The question addressed here is what strain along [11-20] under uniaxial stress gives GeSn (wurtzite) a density of 5.32 g/cm³, to within 0.01 g/cm³. Each step is a calculation with PBE, carried out in the unnamed plane-wave code. The available settings are limited to -1.6, -0.8, 0, +0.8 and +1.6 %.

Run 1 is at 0 % and gives 5.30 g/cm³. It is known that stretching a crystal usually lowers its density. As the value at this point was too low, -1.6 % was chosen next and returned 5.35 g/cm³. From a linear estimate the target should lie at roughly -0.64 %. The run is made at -0.8 %, the closest available setting, and returns 5.32 g/cm³. As this is close enough to the target of 5.32 g/cm³, no further runs were needed.